# Search over pressure for a wanted density of CdSe (zinc blende)

Calculations with PBEsol in VASP were used to find the pressure at which CdSe (zinc blende) has a density of 6.34 g/cm³, within 0.03 g/cm³. Runs can only be carried out at the following settings: 0, 2, 4, 6 and 8 GPa.

At 0 GPa, the first run gave 5.63 g/cm³. The run so far gave a value that is too low, and pressure raises the density. This points towards 2 GPa, which was run next and gave 5.83 g/cm³.

By a linear estimate through the last two runs, about 7.1 GPa would be needed. At 8 GPa, the nearest setting available, 6.32 g/cm³ was obtained. With this result the target of 6.34 g/cm³ is reached within the tolerance, and the search was ended after three runs.